Among 13 crystals of space group P-3m1, we look for a bulk modulus of 80.84 GPa, allowing a tolerance of 2.00 GPa. The bulk modulus is computed with GFN1-xTB in tblite, one candidate at a time. Values of the mean nearest-neighbour distance are already available for all candidates from earlier calculations and are summarized in the following table.

| candidate | mean nearest-neighbour distance (Å) |
|---|---|
| LiMo3S6 | 2.4532 |
| Ge3C | 2.1799 |
| Al3AsP2 | 2.5463 |
| Al2AsP | 2.5452 |
| Si2Ge | 2.4353 |
| Ag3IBr2 | 2.9656 |
| W2Se3S | 2.4862 |
| SiSn5 | 2.7072 |
| SiC5 | 1.5998 |
| SiSn | 2.5422 |
| SiGe | 2.4541 |
| Cu3IBr2 | 2.7672 |
| Ag3Br2Cl | 2.8623 |

The choice of the next candidate follows a tendency seen in earlier results for crystals of space group P-3m1, where a larger mean nearest-neighbour distance mostly goes with a lower bulk modulus.

Starting with Ge3C, we obtain a bulk modulus of 98.71 GPa. The result lies above the target. Moving to a larger mean nearest-neighbour distance, we calculate Si2Ge (mean nearest-neighbour distance 2.4353 Å) and find 80.66 GPa. With this result, the crystal sought has been found, after two runs in total.